**Determination of the strain along [100] under uniaxial stress at which Fe3Ni4Pt (Pmmm) attains a target uniaxial stress**

The question addressed was at which strain along [100] under uniaxial stress the uniaxial stress of Fe3Ni4Pt (Pmmm) attains 0.72 GPa, within 0.10 GPa. It was answered by EAM calculations performed with LAMMPS 22 Jul 2025. For this search, computations are limited to the settings -1, -0.5, +0.5 and +1 %.

The first run, at +1 %, gave 1.27 GPa. A value that is too high has been obtained up to this point. Since more stretching needs more tensile stress, the setting +0.5 % is selected next, and the result is 0.69 GPa. The tolerance is met, and the search is concluded with two runs in total.